Which of these 12 crystals that contain titanium has a density of states near the Fermi level of 0.496 states/eV per atom, to within 0.030 states/eV per atom? We work through them one at a time with r2SCAN in the unnamed code.

The following table collects the mean nearest-neighbour distance of the candidates from earlier calculations.

```
candidate	structure	mean nearest-neighbour distance (Å)
TiTa3Al2C2	P3m1	2.33
TiNbAl2	I4/mmm	2.81
Ti4W5	P-3m1	2.61
TiTaSi2	P4/mmm	2.72
Sr2TiBiO6	P4/mmm	2.17
Li5TiAs2N	P4/mmm	2.20
Ti5Cu3	P4/mmm	2.69
Ti2GaC	R-3m	2.29
TiIr3	Cu3Au type	2.72
TiPd2	I4/mmm	2.67
Ti2GaN	R3m	2.25
TiGaNi	P-62m	2.48
```

Among crystals that contain titanium, a larger mean nearest-neighbour distance mostly goes with a higher density of states near the Fermi level, according to earlier results. This tells us where to look first.

Our first calculation is for Ti5Cu3: 0.785 states/eV per atom. Too high. The next candidate is TiGaNi, with a smaller mean nearest-neighbour distance of 2.48 Å, and it gives 0.506 states/eV per atom. That is within the tolerance, so this is the crystal we were looking for.